For ZnAl6SiN8 (Pm), we seek the biaxial strain in the (010) plane that brings the volume per atom to 10.797 Å³, allowing a deviation of 0.020 Å³. The values come from UPET 0.3.1 calculations with PET-OMat-S. Calculations are available at -1.5, -0.75, 0, +0.75 and +1.5 % and at no other settings.

We begin at +0.75 %, where the calculation yields 10.749 Å³.

It is known that stretching a crystal usually gives it more volume. Given a value that is too low, the search turns to +1.5 %, where the result is 10.867 Å³. No available setting meets the target of 10.797 Å³ within the tolerance. It lies between the results for +0.75 % and +1.5 %, which are neighbours, and the nearer one is +0.75 %, giving 10.749 Å³. Joining the two results by a straight line gives about +1.06 %.